Search for the biaxial strain in the (100) plane that gives CuO (P4_2/mmc) a target density

At which biaxial strain in the (100) plane does CuO (P4_2/mmc) have a density of 6.102 g/cm³? A deviation of up to 0.010 g/cm³ is accepted. The search uses PBEsol calculations run in Quantum ESPRESSO. Runs are possible only at the following settings: 0, +1.5, +3 and +4.5 %.

At 0 %, the first run gives 6.196 g/cm³.

The current value is too high. It is known that stretching a crystal usually lowers its density. The next setting is chosen on that basis. The run uses +1.5 %. It gives 6.107 g/cm³.

This value is within the tolerance around the target of 6.102 g/cm³. The search is complete after two runs.